Selection of a crystal with a given band gap from crystals of space group I-4 that contain arsenic

The question is which of 11 crystals of space group I-4 that contain arsenic has a band gap equal to 0.4 eV to within 0.1 eV. Candidates are calculated one after another with HSE06, using the unnamed code. Values of volume per atom for all candidates are available from earlier calculations and are given in the table.

\begin{tabular}{lr}
\hline
candidate & volume per atom (Å³) \\
\hline
MgBeGe2As4 & 22.2 \\
Zn2GeSnAs4 & 24.1 \\
MgZnGe2As4 & 23.8 \\
ZnCdSi2As4 & 22.8 \\
Mg2SiGeAs4 & 24.1 \\
BeCdSi2As4 & 21.3 \\
MgBePb2As4 & 26.0 \\
Be2GeSnAs4 & 20.9 \\
MgBeSi2As4 & 21.1 \\
Ag2AsPN4 & 11.8 \\
ZnAlGaSiAs4 & 22.3 \\
\hline
\end{tabular}

Earlier results for crystals of space group I-4 that contain arsenic show that those with a larger volume per atom mostly have a smaller band gap. This guides the choice of candidates. Candidate 1: Ag2AsPN4. Calculated band gap: 2.7 eV. Above target. Selecting a larger volume per atom: MgBePb2As4, volume per atom 26.0 Å³, result 0.4 eV. The value lies within the tolerance around the target of 0.4 eV, so this crystal is the one sought.